Which thickness of a film with (001) faces gives TiSi (Pnma) a density of states near the Fermi level of 1.06 states/eV per atom? The tolerance is 0.02 states/eV per atom. Runs with WC in GPAW settle this. The crystal structures had been relaxed beforehand with PBE. Only the settings 5, 7.5, 10 and 12.5 Å are available for runs.

Starting at 10 Å gives a value of 0.87 states/eV per atom.

The value is too low. One run gives no direction. The second run, at 7.5 Å, yields 1.06 states/eV per atom.

This lies within the tolerance, and the search ends.